### The density of crystals of space group R-3m and a search for a set value

There are 11 crystals of space group R-3m to choose from. We want one with a density of 16.9 g/cm³, give or take 0.2 g/cm³. We calculate one candidate at a time with vdW-DF-cx in VASP 6.6.1. For each candidate, the mean atomic mass is known in advance. The values are listed here.

| candidate | mean atomic mass (u) |
|---|---|
| SiSn | 73.40 |
| PdPt | 150.75 |
| SiGe5N8 | 35.95 |
| Hf5SiN8 | 73.76 |
| CdCl2 | 61.10 |
| FePd | 81.13 |
| InAlN2 | 42.45 |
| CuRhO2 | 49.61 |
| CuAg | 85.71 |
| Zr2Hf2CN3 | 74.18 |
| CuSn | 91.13 |

The choice was guided by earlier results for crystals of space group R-3m. In that group, those with a higher mean atomic mass mostly have a higher density.

1. We start with Hf5SiN8. The result is 10.0 g/cm³.
2. This is too low. So we pick a crystal with a higher mean atomic mass: PdPt, with 150.75 u. It gives 16.8 g/cm³.

This is within the tolerance. So this crystal is the one, found after two runs.